At which biaxial strain in the (001) plane does the minimum direct gap of TaSbO5 (Pm) come to 3.0 eV, within 0.1 eV? The question was answered with r2SCAN calculations carried out in VASP 6.6.1. The calculations start from structures that had already been relaxed with PBEsol. Runs are available at -4.5, -3, -1.5 and 0 % and at no other settings, which means the setting in question can only be one of these.

The search begins at 0 %, where the result is 2.6 eV. With the first run placed at an extreme setting and its result too low, the remaining choices all lay on one side of it. The search therefore continued with -3 %, and the result there was 3.3 eV. From a straight line through the last two runs, the target should be reached at about -1.7 %. The next run is therefore made at -1.5 %, the nearest setting available, and gives 3.0 eV. This lies within the tolerance, so the search ends here after three runs.